**Finding a target maximum gap near the Fermi level within point defects in crystals that contain germanium**

Task: among 8 point defects in crystals that contain germanium, find one with a maximum gap near the Fermi level of 0.350 eV, within 0.040 eV. The maximum gap near the Fermi level is calculated one candidate at a time with PBE in CP2K.

Candidates and their distance to the site's neighbours, from earlier calculations:

```
candidate,crystal structure,defect,mean distance to neighbours (Å)
SiGe,zinc blende,3.7% Bi,2.7142
Si2Ge,Pm,6.25% Ga,2.4308
Ge3N4,I-43d,"S-doped, cell of 28 atoms",2.2751
SiGeO4,Cmmm,"Sb-doped, +1% biaxial strain in the (001) plane, cell of 24 atoms",2.0551
GeO2,P4_2/mnm,"Ga-doped, cell of 24 atoms",1.9819
GeSnTeS,R3m,14.3% P,2.8164
ZrPtGe,half-Heusler,"Ti-doped, cell of 24 atoms",2.6156
HfGeO4,Cmmm,"25% F, −0.8% biaxial strain in the (010) plane",2.0860
```

The choice rests on earlier results for point defects in crystals that contain germanium. There, the maximum gap near the Fermi level is mostly smaller where the distance to the site's neighbours is larger. A first run on Ti-doped ZrPtGe returns a maximum gap near the Fermi level of 1.256 eV. Above target, so GeSnTeS with 14.3% P is chosen for its larger distance to the site's neighbours of 2.8164 Å. It yields 0.351 eV. With this result, the crystal sought is identified.